**Crystals that contain barium: screening for a target phonon-limited resistivity at 300 K**

Among 9 crystals that contain barium, we look for a phonon-limited resistivity at 300 K of 23.75 μΩ cm within 0.90 μΩ cm, running r2SCAN calculations in the unnamed plane-wave code for one candidate at a time. The table shows the Drude plasma energy of every candidate, taken from earlier calculations.

| candidate | structure | Drude plasma energy (eV) |
|---|---|---|
| BaAlGa | P-6m2 | 2.85 |
| BaMgAl3 | I-4m2 | 3.85 |
| BaMgIn3 | I-4m2 | 3.97 |
| BaTaO3 | cubic perovskite | 4.88 |
| BaRu2As2 | I4/mmm | 2.98 |
| BaScO3 | cubic perovskite | 2.78 |
| BaMgGa3 | I-4m2 | 4.08 |
| BaIn2AuGe | I4mm | 4.34 |
| BaRh2As2 | I4/mmm | 4.10 |

For crystals that contain barium, earlier results show that the phonon-limited resistivity at 300 K mostly falls as the Drude plasma energy rises, with a higher Drude plasma energy giving a lower phonon-limited resistivity at 300 K. This steers the search.

1. The search begins with BaRu2As2. Its phonon-limited resistivity at 300 K is 29.09 μΩ cm.
2. To bring the value down, we take BaMgAl3, a crystal with a higher Drude plasma energy of 3.85 eV. The result is 23.22 μΩ cm.

With this result the crystal matches 23.75 μΩ cm, and the search stops after two runs.